The question considered here is which of 14 crystals of space group Imm2 has a formation energy of -2.923 eV/atom, within 0.100 eV/atom. The formation energy is calculated for one candidate at a time with r2SCAN in VASP.

For each of the candidates, the mean nearest-neighbour distance is already known from previous calculations and is shown below.

```
candidate   mean nearest-neighbour distance (Å)
SrCaTa2O6                                 2.120
Hf2Al3C2N3                                2.113
ZrSi2Ge2C                                 2.110
Zr2SiSnO8                                 1.913
Mg7SeS6                                   2.455
Mg2Zn2CdO5                                1.989
Mg2Zn3O5                                  1.968
In3As2P                                   2.588
In3SbAs2                                  2.675
HfTiW2Mo2                                 2.794
NaLiAu2Ge2                                2.675
Hf3Nb2C2N3                                2.244
Ga2In3AsN4                                2.129
TiVWN3                                    2.064
```

For crystals of space group Imm2, previous results indicate that the formation energy is mostly higher where the mean nearest-neighbour distance is larger. The choice of the next candidate is based on this trend.

NaLiAu2Ge2 is calculated first and gives -0.366 eV/atom. Since the value is too high, Zr2SiSnO8 is calculated next, its mean nearest-neighbour distance (1.913 Å) being smaller. The result is -2.941 eV/atom. Its value lies within the tolerance, and this crystal is accordingly the one that was sought. The search required two runs.